We want to find the biaxial strain in the (110) plane at which Sr2SnO4 (I4/mmm) has a band gap of 2.630 eV, to within 0.020 eV, using PBEsol in VASP 6.6.1. Runs are only possible at the following settings: -1.6, -0.8, 0, +0.8 and +1.6 %.

Starting from 0 %, the result is 2.802 eV. That is above the target. To see which way the value moves, we also ran at −0.8 % and obtained 2.878 eV. From a straight line through the previous two points, the target should lie at roughly +1.81 %. Running at the nearest setting, +1.6 %, gives 2.625 eV. That is close enough to the target of 2.630 eV, and no further runs are needed.